# Finding the biaxial strain in the (0001) plane at which InN (wurtzite) reaches a chosen mean nearest-neighbour distance

Using VASP and PBEsol, we look for the biaxial strain in the (0001) plane at which the calculated mean nearest-neighbour distance of InN (wurtzite) equals 2.134 Å, allowing a deviation of 0.001 Å. Keep in mind that runs are available only at -2.4, -1.6, -0.8 and 0 %, so the answer has to be one of these values.

A first run at 0 % gives a value of 2.157 Å. Our current result is too high, and we know that stretching a crystal usually moves its atoms apart. This tells us which side of the range to search, and the next run, with -1.6 %, gives 2.141 Å. A linear estimate from the last two runs puts the target at roughly -2.30 %. The nearest setting available is -2.4 %, which gives 2.134 Å. The result is within the accepted tolerance, so we can stop.